For SnS2 (Fd-3m), the question is which shear strain between [001] and [110] gives a mean nearest-neighbour distance of 2.5670 Å within 0.0004 Å. Each run is a PBEsol calculation in the unnamed code. The answer is limited to the computed settings, which are 0, +1.8, +3.6 and +5.4 %.

At 0 %, the starting point, the result is 2.5726 Å.

A value above the target at the end of the range leaves only one direction open. The run with +3.6 % comes next and gives 2.5670 Å. This is within the tolerance of the target, and the search ends after two runs.